Which of 13 crystals of four elements has a refractive index of 1.793, within 0.030? To answer this, candidates are calculated one after another with PBE in VASP. Earlier calculations provide the band gap of each candidate, as listed below.

```
candidate           band gap (eV)
ZrSnPb2O6 (Fm-3m)            2.46
BaSrZr2O6 (I4mm)             3.25
LiPbBO4 (I-4)                1.29
Ba2TaGaO6 (P4/mmm)           1.24
Rb2KScH6 (Fm-3m)             2.95
Ba2MgWO6 (Fm-3m)             2.83
K2ZrAl2O6 (R-3m)             2.80
LiTi2SbO6 (R3)               2.22
YSc2InN4 (R3m)               0.78
MgGa4CdO8 (F-43m)            2.15
ZrHf2TiO8 (C222)             2.95
NaAlSi2O6 (C2/c)             5.24
Pb2BrClF2 (P4mm)             3.02
```

Among crystals of four elements, a larger band gap has mostly come with a lower refractive index in earlier results. The search used this to decide which candidate to try.

The first calculation, for Rb2KScH6, gives 1.736.

The value lies below the target. The next candidate, K2ZrAl2O6, has a smaller band gap of 2.80 eV and gives 1.798.

This is within the tolerance, and the search ended after two runs with this crystal.